Among 8 films with (11-20) faces, one with a surface energy of 0.21 J/m² (tolerance 0.04 J/m²) is sought. Each candidate is calculated in turn with PBE in VASP.

Known mean nearest-neighbour distances of the candidates, from earlier calculations:

| candidate | crystal structure | film | mean nearest-neighbour distance (Å) |
|---|---|---|---|
| CoAuSi4(11-20) | R-3m | 3.9 Å | 2.29 |
| Y2O3(11-20) | P-3m1 | 3.7 Å | 2.12 |
| La3LuO6(11-20) | P3m1 | 7.7 Å | 2.24 |
| KLuS2(11-20) | R-3m | 8.0 Å | 2.73 |
| AlGa2As2P(11-20) | P3m1 | 4.0 Å | 2.37 |
| CuAgBr2(11-20) | P3m1 | 8.3 Å | 2.46 |
| Zn2TeSe(11-20) | P3m1 | 8.4 Å | 2.48 |
| ZnPtAs2(11-20) | R3m | 8.2 Å | 2.45 |

Earlier results for films with (11-20) faces show that those with a larger mean nearest-neighbour distance mostly have a lower surface energy. This guides the choice.

The first candidate is La3LuO6(11-20), with a surface energy of 0.87 J/m². Too high, hence Zn2TeSe(11-20), with mean nearest-neighbour distance 2.48 Å, which is larger. It gives 0.18 J/m². This is the crystal sought. The search took two runs.